To identify which of 13 crystals that contain cadmium had a maximum zone-centre phonon frequency without LO shift of 3681.78 cm⁻¹ within 100.00 cm⁻¹, the candidates were calculated individually with MACE-MPA-0+D3(BJ) in MACE.

Earlier calculations had already provided the volume per atom for each candidate, as shown below.

| candidate | structure | volume per atom (Å³) |
|---|---|---|
| BeCd2HgTe4 | Pmm2 | 31.5 |
| Zn2Be3Cd2Se7 | R3m | 21.7 |
| MgZn3Cd2O6 | Cm | 13.4 |
| Cd3H4O5 | P-3m1 | 10.9 |
| Zn3CdO4 | P-43m | 13.1 |
| Mg2ZnCd2S5 | Imm2 | 22.9 |
| Mg2ZnCdO4 | R3m | 10.4 |
| Zn3Cd2HgTe6 | P3m1 | 31.8 |
| Mg2CdSeS2 | Cmc2_1 | 24.5 |
| CdH2O2 | P-3m1 | 10.1 |
| CdSnO3 | R32 | 13.1 |
| MnCdSe2 | R3m | 26.9 |
| ZnCdGeO4 | Pmma | 12.0 |

Earlier results for crystals that contain cadmium showed that those with a larger volume per atom mostly had a lower maximum zone-centre phonon frequency without LO shift, and this guided the choice of candidates.

The search began with CdSnO3, which gave a maximum zone-centre phonon frequency without LO shift of 618.34 cm⁻¹.

As the value fell short of the target, the next candidate was CdH2O2, whose volume per atom was smaller at 10.1 Å³. The result was 3712.40 cm⁻¹.

The crystal was therefore the one sought, and the search concluded.